Goal: find the biaxial strain in the (001) plane at which the volume per atom of BaCaTi2O6 (P4/mmm) reaches 11.81 Å³, within 0.02 Å³. We run PET-MAD-S 1.6+D3(BJ) calculations in UPET. The setup allows runs at -0.75, 0, +0.75 and +1.5 % and at no other settings.

First run at 0 %: 11.94 Å³.

The value so far is too high. Since stretching a crystal usually gives it more volume, the next run moves to −0.75 %, which gives 11.82 Å³. The value is close enough to 11.81 Å³, so the search closes after two runs.